Calculations with PBEsol in the unnamed code are used to find the biaxial strain in the (001) plane at which the mean nearest-neighbour distance of BaZr2SnO6 (Pmm2) comes to 2.145 Å, to within 0.001 Å. Calculations are available only at -1, -0.5, 0, +0.5 and +1 %.

The search begins at −1 %, where the result is 2.139 Å. The value obtained so far is too low. Since stretching a crystal usually moves its atoms apart, the next setting is 0 %, which gives 2.150 Å. A straight line through the two most recent results suggests the target near −0.45 %. The closest available setting is at −0.5 %, and there the value is 2.145 Å. This lies within the tolerance, and no further runs are required.